MnCdTe2 (P312): choice of share of Cd replaced by Zn for a target density of states near the Fermi level

PBE calculations in GPAW with local orbitals are used to find the share of Cd replaced by Zn that gives MnCdTe2 (P312) a density of states near the Fermi level of 0.425 states/eV per atom. A result within 0.007 states/eV per atom counts as a match. Runs are available only at 0, 33.3, 66.7 and 100 %.

Starting at 0 % gives a value of 0.321 states/eV per atom. The first run sat at the edge of the available settings. It came out too low. Settings on only one side are left to try. The run with 66.7 % gives 0.430 states/eV per atom. The search ends here, after two runs. The result is within the tolerance.